Among 10 crystals of space group Cm, one is to be found whose band gap equals 1.81 eV within a tolerance of 0.10 eV. The candidates are calculated one after another, with rev-vdW-DF2 in CP2K. All structures used here had been relaxed beforehand, with PBE. The mean atomic mass of each candidate is already known and is listed below.

```
candidate     mean atomic mass (u)
In6PN5                       65.83
NbVRu2N4                     50.25
ZrHf2Ti2N5                   61.40
Ga6PN5                       43.28
ScAl3Ga2B2N8                 24.94
YAl4GaN6                     29.22
Y2AlBN4                      33.95
Al2GaN3                      27.62
Y2ScAlN4                     38.22
AlGa2BN4                     29.16
```

Among crystals of space group Cm, a higher mean atomic mass has mostly been found to go with a smaller band gap. The choice of candidates is guided accordingly.

1. NbVRu2N4 is calculated first. The result is 0.00 eV.
2. A value below the target calls for a crystal with a lower mean atomic mass. The choice falls on YAl4GaN6 (29.22 u), which yields 2.79 eV.
3. Drawing a straight line through the two most recent results places the target near a mean atomic mass of 36.61 u. The candidate closest to this is Y2ScAlN4 (38.22 u), which yields 0.61 eV.
4. From a linear estimate based on the last two results, the target should be met at a mean atomic mass near 33.27 u. The closest candidate left is Y2AlBN4, with 33.95 u, for which 1.76 eV is obtained.

This crystal meets the target within the tolerance, and no further candidates are examined after four runs.